For TaAlSe4 (P-6m2), we search for the pressure that gives a mean nearest-neighbour distance of 2.566 Å, with a tolerance of 0.001 Å. The calculations use PBE+D3(BJ) in GPAW. You can pick from 0, 0.5, 1 and 1.5 GPa, and no other settings are possible for the runs.

Starting at 0 GPa, we obtain 2.574 Å. The result so far is too high. Since pressure usually brings the atoms closer together, the next run uses 0.5 GPa, which gives 2.570 Å. The linear estimate from the last two runs is about 1.00 GPa. At 1 GPa, the nearest available setting, we get 2.567 Å. The result lies within the tolerance, which completes the search.